The task is to pick, from 12 crystals of three elements, the one whose minimum direct gap is 1.6 eV within 0.1 eV. We work through the candidates one by one, using r2SCAN+rVV10 in VASP 6.6.1. Before these calculations, the crystal structures had been relaxed with a different method, rev-vdW-DF2. We already have the mean atomic mass for all the candidates, as listed here.

| candidate | mean atomic mass (u) |
|---|---|
| Sb2TeSe2 (R-3m) | 105.81 |
| BaSnO2 (P4mm) | 72.01 |
| AlBN2 (Cmm2) | 16.45 |
| GeBi4Te7 (P-3m1) | 150.15 |
| SnPbI4 (R-3m) | 138.92 |
| PbBi2Se4 (R-3m) | 134.43 |
| SnPbO2 (P4mm) | 89.48 |
| MgGeO2 (P4mm) | 32.23 |
| Sc2Ge2Se5 (P-3m1) | 70.00 |
| WMo3S8 (Pmm2) | 60.68 |
| Sn2SeS (Pmn2_1) | 87.11 |
| GePbO2 (P4mm) | 77.96 |

When we look at earlier results for crystals of three elements, a higher mean atomic mass tends to go with a smaller minimum direct gap. That gives us a sensible way to choose. To begin, we take MgGeO2, which gives 2.3 eV. The result is above the target. Following the rule of thumb, we move to a higher mean atomic mass and choose Sc2Ge2Se5 (70.00 u), which gives 1.0 eV. If the mean atomic mass and the result were linked by a straight line, the target would sit at about 52.57 u. We choose WMo3S8, whose mean atomic mass of 60.68 u is closest, and get 1.6 eV. This crystal matches the target closely enough, and the search is complete.